The Young's modulus of CaPb3 (Cu3Au type) should come to 51.52 GPa, give or take 0.70 GPa. We vary the share of Pb replaced by Sn and compute the Young's modulus with PBEsol in VASP. The search is limited to 0, 33.3, 66.7 and 100 %. Runs at other settings are not possible.

A first calculation at 100 % returns 61.84 GPa.

The first run used an end setting and gave a value that was too high. Only settings on one side remain. The next is 33.3 %, which gives 52.93 GPa.

The value moved toward the target but stopped short. At 0 %, further on, it is 49.53 GPa.

The search ends without a match. The target of 51.52 GPa falls between the results for 0 % and 33.3 %, but both miss the tolerance. 33.3 % comes closest, at 52.93 GPa. Linear interpolation gives about 19 % for the target.

The following table gives every run in sequence.

```
share replaced (%)	Young's modulus (GPa)
100	61.84
33.3	52.93
0	49.53
```